The task is to find, among 12 films that contain tungsten, one with a density of states near the Fermi level of 0.65 states/eV per atom to within 0.03 states/eV per atom. I run PBEsol in the unnamed code for one candidate after another. The table gives the mean nearest-neighbour distance of each candidate, taken from earlier calculations.

| candidate | crystal structure | film | mean nearest-neighbour distance (Å) |
|---|---|---|---|
| W2Mo9(111) | – | 10 Å, W at the surface | 2.5656 |
| WSiO4(100) | Cmmm | 9.5 Å | 1.8206 |
| ZrWC2(11-20) | P-6m2 | 7.7 Å | 2.1238 |
| MnCo2WP2(100) | Pmn2_1 | 5.3 Å | 2.2467 |
| Ta3WMo2(110) | P4/mmm | 9.0 Å | 2.7098 |
| NiW(110) | P4/mmm | 7.5 Å | 2.5194 |
| W2B(101) | I4/mcm | 3.6 Å | 2.1629 |
| NbWSi2C4(11-20) | P3m1 | 4.7 Å | 1.8904 |
| W2Mo(10-10) | CdI2 type | 11.6 Å | 2.6195 |
| Zr3W2MoC6(11-20) | – | 9 Å, Mo at the surface | 2.1356 |
| Nb5W2(100) | I4/mmm | 6.4 Å | 2.6535 |
| HfWN2(11-20) | P-6m2 | 4.4 Å | 2.0842 |

I choose the next candidate using a trend seen earlier for films that contain tungsten: where the mean nearest-neighbour distance is larger, the density of states near the Fermi level is mostly higher as well.

1. The search begins with W2B(101). Its density of states near the Fermi level is 0.70 states/eV per atom.
2. Too high, so I move to a smaller mean nearest-neighbour distance and pick ZrWC2(11-20) (2.1238 Å). The result is 0.66 states/eV per atom.

The result lies within the tolerance, so this crystal is the one sought.